We look among 15 crystals that contain phosphorus for one with a mean nearest-neighbour distance of 2.666 Å, within 0.030 Å. Each candidate is calculated separately with WC in SIESTA.

The mean atomic mass is already known for every candidate and is listed below.

| candidate | structure | mean atomic mass (u) |
|---|---|---|
| NbP | rock salt | 62 |
| AlGa2BP2N2 | Pm | 33 |
| GaIn3P4 | P-43m | 67 |
| Al2Ga3InP6 | P3m1 | 47 |
| GaBPN | Pmn2_1 | 31 |
| Ga3SbAsP | Imm2 | 73 |
| InP3 | R-3m | 52 |
| InSb2P3 | P-6m2 | 75 |
| K2Ta2P3Cl3 | Amm2 | 64 |
| BaCdPF | P4/nmm | 75 |
| Ga5AsP4 | I-4m2 | 55 |
| LiBeP | P4/nmm | 16 |
| In8Sb6AsP | Imm2 | 110 |
| SrCaPBr | P4/mmm | 60 |
| AlGaIn6Sb6P2 | Imm2 | 99 |

In earlier work on crystals that contain phosphorus, crystals with a higher mean atomic mass mostly had a larger mean nearest-neighbour distance. We rely on this trend, within crystals that contain phosphorus, to pick the next candidate.

For InP3, the first crystal we calculate, the mean nearest-neighbour distance is 2.337 Å. The result is below target, so InSb2P3, with a higher mean atomic mass of 75 u, is next. It gives 2.672 Å. So this is the crystal we were looking for.